Setting the minimum direct gap of Si6SnC7 (R3m) by way of the shear strain between [0001] and [1-100]

We look for the shear strain between [0001] and [1-100] that brings the minimum direct gap of Si6SnC7 (R3m) to 2.146 eV (tolerance 0.009 eV), calculating with LDA in CP2K 2026.2. Before the calculations, each structure was relaxed with PBE. The choice is limited to 0, +2.25, +4.5 and +6.75 %. Settings in between can't be run.

A first run at 0 % comes out at 2.324 eV. Too high on the first run, at the edge of the range. Only one direction is left to search. With +4.5 %, the result is 2.217 eV. A straight line through the last two runs reaches the target at about +7.5 %. The nearest available setting is +6.75 %, which gives 2.144 eV. That is within the tolerance, so the search stops here.